## Searching films with (010) faces for a target ionisation energy

The task is to find, among 9 films with (010) faces, a crystal with an ionisation energy of 9.0 eV, to within 0.1 eV. Each candidate is calculated separately with HSEsol in VASP 6.6.1. Structure relaxation was done separately, with PBE, before these runs.

Known values of the band gap from earlier calculations are given for all candidates in the table below.

```
candidate        crystal structure             film  band gap (eV)
Al3InSb2P2(010)                 Cm            6.3 Å            0.9
CsPbI3(010)                   Pnma            4.9 Å            3.8
SiGeSn(010)                     Cm  8.4 Å, H-capped            1.8
Sr2Si(010)                    Pnma            7.7 Å            0.3
SiGe(010)                       Cm  7.9 Å, H-capped            1.8
HfTiO4(010)                 P2_1/m            3.6 Å            5.4
CaV2O6(010)                   C2/m            7.3 Å            4.4
Li2ScBiS4(010)                C2/m            9.5 Å            1.8
MgHf2O5(010)                  Cmcm           10.3 Å            5.1
```

For films with (010) faces, earlier results link a larger band gap to a higher ionisation energy in most cases. The choice of candidates follows this rule.

For Al3InSb2P2(010), the first candidate, the calculation gives 5.7 eV.

The value is too low. CsPbI3(010), with a larger band gap of 3.8 eV, comes next and gives 6.7 eV.

This is too low, so the next candidate has a larger band gap: HfTiO4(010), with 5.4 eV. It gives 9.0 eV.

The search ends with this crystal, which meets the target after three runs.